Which of 11 crystals that contain zinc has a band gap of 2.841 eV, within 0.100 eV? We calculate the band gap for one candidate at a time, using r2SCAN in GPAW.

The following table gives the formation energy of every candidate, taken from earlier calculations.

| candidate | structure | formation energy (eV/atom) |
|---|---|---|
| Zn2TeSe | R-3m | -0.3544 |
| Zn3Se2S | R3 | -0.8933 |
| ZnCd3Te4 | P-43m | -0.5591 |
| Y3Zn2Ag | P-3m1 | -0.3871 |
| SrZn2Ge2 | I4/mmm | -0.4147 |
| Mg3Ti2ZnSi2O12 | P1 | -2.9057 |
| Zn2Cd3Se2S3 | Cm | -0.8385 |
| Zn2Ge2SbAsP2 | P1 | -0.1950 |
| ZnCd3Te3Se | Amm2 | -0.6075 |
| Zn4Si3GeN8 | P-4 | -0.7721 |
| Zn2Cd2TeSe2S | P2 | -0.7317 |

For crystals that contain zinc, earlier results show that the formation energy and the band gap mostly move in opposite ways. So a higher formation energy points to a smaller band gap. I chose candidates with this in mind.

For Zn4Si3GeN8, the first candidate, we get 3.421 eV. The result is above the target. The next candidate should have a higher formation energy. We choose SrZn2Ge2, at -0.4147 eV/atom. It gives 0.000 eV. Fitting a straight line to the last two results, we expect the target at a formation energy of about -0.7115 eV/atom. The best match left is Zn2Cd2TeSe2S, with -0.7317 eV/atom. This gives 1.092 eV. The search ends here without a match. From the results so far and the search rule, the wanted crystal should have a formation energy between -0.7721 eV/atom and -0.7317 eV/atom. None of the untried candidates has a formation energy in this range. The closest result was that of Zn4Si3GeN8, with 3.421 eV.